Finding a crystal with a given formation energy among crystals that contain calcium

Goal: a formation energy of −2.2870 eV/atom (tolerance 0.1000 eV/atom) among 10 crystals that contain calcium. Method: PBEsol in Quantum ESPRESSO, one candidate per run.

From earlier calculations I already have the volume per atom for every candidate, as shown in the following table.

```
candidate	volume per atom (Å³)
SrCaCo2O5 (Pmmm)	11.5
Ca4CoNiO6 (C2/m)	11.9
Ca3GeS (Imma)	27.5
CaNiGeH (P4/nmm)	14.7
SrCaCu4Si4 (Cmmm)	16.3
CaZnF4 (Cmmm)	13.5
Ca4TeSe3 (Pm-3m)	26.8
BaCaTi2O6 (Cmcm)	11.9
CaLa2Cu2O6 (I4/mmm)	12.5
CaLiAlCu (F-43m)	17.8
```

Earlier results for crystals that contain calcium show that those with a larger volume per atom mostly have a higher formation energy. I use this to guide the choice.

Starting candidate: Ca3GeS, result −1.1327 eV/atom.

Since the value exceeds the target, I took CaLiAlCu, whose volume per atom is smaller at 17.8 Å³. The result was −0.0087 eV/atom.

Against the rule of thumb, CaLiAlCu moved away from the target. Since the volume per atom does not decide everything, I carried on. To bring the value down, I picked Ca4CoNiO6, with a smaller volume per atom (11.9 Å³), and got −2.3392 eV/atom.

That matches the target of −2.2870 eV/atom within the tolerance, so this is the crystal I was after.